For Bi2S3 (single layer), the task is to find the biaxial strain in its plane at which the film height comes to 6.532 Å, give or take 0.020 Å. The runs were done with PBEsol in VASP. Keep in mind that we can only run the calculations at -2, -1, 0, +1 and +2 %, so the answer has to be one of those settings.

At +2 %, the starting point, the result is 6.441 Å. Starting at an extreme setting has a useful consequence here: the value was too low, so every remaining candidate lies on the same side. The next run used +1 % and returned 6.519 Å. This is close enough to the target of 6.532 Å, and the search ends after two runs.